## A wanted band gap sought among crystals that contain indium

Which of 15 crystals that contain indium has a band gap of 1.03 eV, within 0.20 eV, is determined with LAK in VASP, the band gap being calculated for one candidate at a time. Prior to these calculations, the structures had been relaxed with PBE.

The table below gives the mean atomic mass, which is known beforehand for each candidate.

| candidate | mean atomic mass (u) |
|---|---|
| AlGaIn2N4 (Ama2) | 47.80 |
| In4As2PN (R3m) | 81.76 |
| GaInSb2 (P-4m2) | 107.02 |
| In2BiSb (R3m) | 140.09 |
| AlIn3As4 (Pmm2) | 83.89 |
| ScInN2 (C2/m) | 46.95 |
| AlInAsN (Pmm2) | 57.68 |
| AlGaIn2O6 (R3) | 42.23 |
| GaIn3Sb2P2 (R3m) | 89.96 |
| AlGaIn2As4 (Pm) | 78.25 |
| AlInAsP (I2_12_12_1) | 61.92 |
| Sc2AlInO6 (Cm) | 32.77 |
| AlIn2N3 (P6_3mc) | 49.77 |
| InCo2Cu (P3m1) | 74.06 |
| KInBP2HO9 (P-1) | 24.78 |

For crystals that contain indium, a higher mean atomic mass has mostly been found together with a smaller band gap. The next candidate is chosen on this basis. As the first candidate, GaInSb2 is calculated, and its band gap comes out as 0.00 eV. The value lies below the target. The next candidate, GaIn3Sb2P2, has a lower mean atomic mass (89.96 u) and yields 0.00 eV. This is too low, so a crystal with a lower mean atomic mass is taken next: InCo2Cu, with 74.06 u. It gives 0.00 eV. As the value is too low, AlInAsN is calculated next, its mean atomic mass being lower at 57.68 u. The result is 0.00 eV. The result falls short of the target, and a candidate with a lower mean atomic mass is therefore chosen, namely AlGaIn2O6 (42.23 u). It yields 2.84 eV. From a linear estimate through the last two results, the target corresponds to a mean atomic mass of about 52.08 u. The closest remaining candidate is AlIn2N3, with 49.77 u, which yields 1.05 eV. The target value of 1.03 eV is reached with this crystal, after six runs in total.